Matching a wanted maximum zone-centre phonon frequency without LO shift within crystals of space group Pmm2 that contain germanium

Out of 10 crystals of space group Pmm2 that contain germanium, we want the one with a maximum zone-centre phonon frequency without LO shift of 126.42 cm⁻¹, within 20.00 cm⁻¹. Candidates are calculated in turn with MACE-MPA-0, using MACE. The table shows the mean nearest-neighbour distance of every candidate, taken from earlier calculations.

| candidate | mean nearest-neighbour distance (Å) |
|---|---|
| Ti2Ta2Si3Ge | 2.544 |
| NaAgGeO3 | 1.928 |
| Zr4Hf3Ge | 3.007 |
| NiCuAg4Ge2 | 2.692 |
| Ba2Ge2SO5 | 2.074 |
| ZrTiGe2O6 | 1.969 |
| NiIrSiGe | 2.435 |
| Nb3Ge4Sn | 2.645 |
| Sr2CdGeO5 | 2.085 |
| AlGe2Sn | 2.749 |

For crystals of space group Pmm2 that contain germanium, earlier results point to a pattern: when the mean nearest-neighbour distance is larger, the maximum zone-centre phonon frequency without LO shift is mostly lower. We choose candidates with that in mind.

The first candidate is NaAgGeO3, and its maximum zone-centre phonon frequency without LO shift comes out as 800.90 cm⁻¹. Above the target, so a larger mean nearest-neighbour distance is next: AlGe2Sn with 2.749 Å. Result: 205.91 cm⁻¹. Too high, which points to a larger mean nearest-neighbour distance. Zr4Hf3Ge, at 3.007 Å, gives 129.80 cm⁻¹. The search stops with this crystal, since it is the one we were looking for.